Of 13 crystals that contain titanium, one is sought whose formation energy comes to -1.24 eV/atom, within 0.03 eV/atom. Each candidate is calculated in turn with PBE+D3(BJ) in GPAW.

The mean nearest-neighbour distance of each candidate is known from earlier calculations and is listed below.

```
candidate  structure  mean nearest-neighbour distance (Å)
TiCdCl6           C2                               2.3911
ZrTi3S8         P2/m                               2.4329
HfTi3S8        P-3m1                               2.4325
TiVSeS3         P3m1                               2.4076
ZrHfTiSe6       P312                               2.5972
ZrHfTiTe6       P3m1                               2.8330
TiWSe4         P-6m2                               2.5423
TiWMo2Se8      P-6m2                               2.5332
ZrTi4Se10      P-3m1                               2.5708
TiNbS4         P-6m2                               2.4463
TiTeS          P-3m1                               2.5330
TiSn2SeS5       P3m1                               2.5378
LiTi3S6        P-3m1                               2.4241
```

The search is guided by a trend seen in earlier results for crystals that contain titanium: where the mean nearest-neighbour distance is larger, the formation energy is mostly higher as well. Starting with TiWSe4, the result is -0.76 eV/atom. To lower the result, a crystal with a smaller mean nearest-neighbour distance is taken: TiCdCl6 (2.3911 Å). Its result is -1.47 eV/atom. By a linear estimate, the target lies at a mean nearest-neighbour distance of about 2.4401 Å. The next candidate is TiNbS4, nearest at 2.4463 Å, with a result of -1.23 eV/atom. The result lies within the tolerance, so this crystal is the one sought. The search took three runs.